The target is a volume per atom of 28.31 Å³ for GaIn3Te3Se (Immm), with a tolerance of 0.02 Å³. The setting varied is strain along [100] under uniaxial stress. Each run is an r2SCAN calculation in VASP. The choice of setting is limited to 0, +0.8, +1.6 and +2.4 %.

First run: 27.94 Å³ at 0 %. The value so far is too low. It is known that stretching a crystal usually gives it more volume. The next setting is therefore +1.6 %. It gives 28.20 Å³. The last two points, joined by a straight line, meet the target at about +2.28 %. The closest setting on offer is +2.4 %. There the value is 28.30 Å³. The result meets the target within the tolerance. No further runs are needed.